PBE+D3(BJ) calculations with VASP locate the share of Br replaced by Cl giving BiBrO (P4/nmm) a volume per atom of 20.9 Å³ (tolerance 0.1 Å³). The accessible settings are restricted to 0, 25, 50, 75 and 100 %.

We begin at 100 % and obtain 18.7 Å³. The first run, at an extreme setting, gave a value too low, so only settings on one side remain. 50 % is next and gives 19.9 Å³.

Linear estimation puts the target at about 8 %. The nearest setting available is 0 %, giving 21.0 Å³. This satisfies the tolerance, and the search is complete after three runs.